Finding the biaxial strain in the (0001) plane at which AlGa5N6 (P31m) reaches a target band gap

For AlGa5N6 (P31m), the question was which biaxial strain in the (0001) plane would bring the band gap to 3.2 eV, within 0.1 eV. Runs with HSE06@PBE in GPAW were made to settle it. We took the crystal structures as previously relaxed with PBEsol. The available settings were 0, +1.5, +3 and +4.5 %, and no calculations were made between or beyond them.

We began at 0 % and obtained 3.6 eV. With the first run at the end of the available range and its result too high, every remaining candidate lay on one side. We took +1.5 % next and obtained 3.4 eV.

A straight line through the last two runs reached the target at about +3.0 %. The nearest available setting was +3 %, which gave 3.1 eV. This fell within the tolerance, so the search was complete after three runs.